### Share of S replaced by O as a means to set the electronic permittivity of KYS2 (R-3m)

For KYS2 (R-3m), the electronic permittivity is to reach 3.6, within 0.1. The share of S replaced by O needed for this is found with PBEsol calculations in VASP 6.6.1. The available runs are limited to 0, 25, 50, 75 and 100 %.

Starting at 0 %, the value is 5.0. Too high a result at the end of the range leaves only one direction open. The first run gave such a result. The next run therefore uses 25 %. It yields 4.7. The result moved the right way, not far enough. The search goes on to 75 %, which gives 4.0. The value moved toward the target but did not reach it. So the next run is at 100 %, further along. It gives 3.6. The result is close enough to the target. The search took four runs.